Searching crystals of four elements for a chosen minimum direct gap

We look for a crystal with a minimum direct gap of 0.928 eV within 0.080 eV among 11 crystals of four elements. Each candidate gets its own optB88-vdW calculation in CP2K 2026.2. The calculations start from structures already relaxed with LDA.

The candidates and their known mean atomic masses:

| candidate | mean atomic mass (u) |
|---|---|
| Al2In2SbAs3 (Pm) | 78.77 |
| HfSi4GeN8 (R3m) | 33.97 |
| ZrTi2Pb3O9 (Pmm2) | 63.50 |
| Al2In2As3P (Pm) | 67.42 |
| SiGeSn2N4 (Pmc2_1) | 49.27 |
| Mg2SiGeN4 (P2_1) | 25.67 |
| NaNbSeS (P-6m2) | 56.73 |
| InGaZnO4 (R3m) | 44.85 |
| GaB2AsN2 (Cm) | 32.38 |
| NaTi2BiO6 (P4mm) | 42.37 |
| Zn2SiGeN4 (P2_1) | 35.94 |

Earlier results for crystals of four elements show that those with a higher mean atomic mass mostly have a smaller minimum direct gap. We use this to guide the choice.

The first candidate is SiGeSn2N4, and its minimum direct gap comes out as 1.376 eV. That is too high, so we take a crystal with a higher mean atomic mass: ZrTi2Pb3O9, with 63.50 u. It gives 2.192 eV. The result for ZrTi2Pb3O9 moves away from the target, against the rule of thumb, so the mean atomic mass is not all that counts. The search continues. Since the value is too high, we choose Al2In2SbAs3, with a higher mean atomic mass of 78.77 u, and obtain 0.515 eV. Too low, so we turn to a lower mean atomic mass and pick Al2In2As3P (67.42 u). The result is 0.907 eV. With this the target 0.928 eV is reached, and this crystal is our answer. The search uses four runs.